**Search for a Fermi velocity target among crystals of space group R-3m that contain platinum**

Among 10 crystals of space group R-3m that contain platinum, a crystal is sought whose Fermi velocity is 4.0 ×10⁵ m/s ± 0.2 ×10⁵ m/s. Candidates are calculated one by one with PBEsol in SIESTA.

Known mean nearest-neighbour distance of the candidates (earlier calculations):

| candidate | mean nearest-neighbour distance (Å) |
|---|---|
| PtRh | 2.722 |
| Ni3Pt | 2.472 |
| CuPt | 2.634 |
| NiPt | 2.603 |
| FePt | 2.659 |
| FePt3 | 2.636 |
| CoPtSe2 | 2.343 |
| AlPt | 2.631 |
| CoPt | 2.622 |
| MgPtO2 | 1.947 |

Earlier results for crystals of space group R-3m that contain platinum show that those with a larger mean nearest-neighbour distance mostly have a higher Fermi velocity. This guides the choice of the next candidate. AlPt is calculated first. Its Fermi velocity is 9.8 ×10⁵ m/s. Since the value lies above the target, CoPtSe2 is chosen for its smaller mean nearest-neighbour distance of 2.343 Å. It yields 2.8 ×10⁵ m/s. A linear estimate gives about 2.392 Å for the mean nearest-neighbour distance required. Among the candidates not yet calculated, Ni3Pt is closest at 2.472 Å. Its result is 2.7 ×10⁵ m/s. Contrary to the guide, Ni3Pt moves the result away from the target. The mean nearest-neighbour distance is therefore not the only factor, and the search goes on. Since the value lies below the target, NiPt is chosen for its larger mean nearest-neighbour distance of 2.603 Å. It yields 3.3 ×10⁵ m/s. Too low. Next: CoPt, with a larger mean nearest-neighbour distance (2.622 Å). Result: 4.0 ×10⁵ m/s. This crystal is the one sought, and the search ends after five runs.